The band gap of ZrHfTeO3 (single layer) depends on the strain along a shortest lattice vector under uniaxial stress, and the task is to find the setting at which it equals 0.975 eV within 0.008 eV. All calculations use PBE in CP2K. Only the settings -1, 0, +1 and +2 % are available for the runs.

Starting at -1 %, the calculation returns 1.028 eV.
The search began at one of the two extreme settings, and the value obtained there was too high. This leaves only the settings on a single side as options, and 0 % was run next. It gave 0.994 eV.
The last two runs define a straight line that crosses the target at about +0.6 %. Of the available settings, +1 % is closest, and it yields 0.954 eV.
The target of 0.975 eV lies between the results for 0 % and +1 %, which are neighbouring settings, yet neither result falls within the tolerance. The closest is 0 %, with 0.994 eV. A straight line between the two results reaches the target at about +0.5 %.